### Finding the strain along [0001] under uniaxial stress that gives ScAlInN3 (P3m1) a specified minimum optical phonon frequency

For ScAlInN3 (P3m1), the strain along [0001] under uniaxial stress is sought at which the minimum optical phonon frequency equals 127.88 cm⁻¹ within a tolerance of 0.70 cm⁻¹. The calculations are done with PBEsol in VASP. The settings for which runs can be made are limited to 0, +1, +2 and +3 %. Values between or beyond these cannot be calculated.

At 0 %, the first calculation yields 131.97 cm⁻¹. The first run, at the extreme setting, gave a value that was too high, which leaves only one direction open. The run at +2 % comes next and yields 123.06 cm⁻¹. A straight line through the last two runs reaches the target at about +0.9 %. The nearest available setting is +1 %, which gives 127.64 cm⁻¹. This result is acceptable within the tolerance, which ends the search.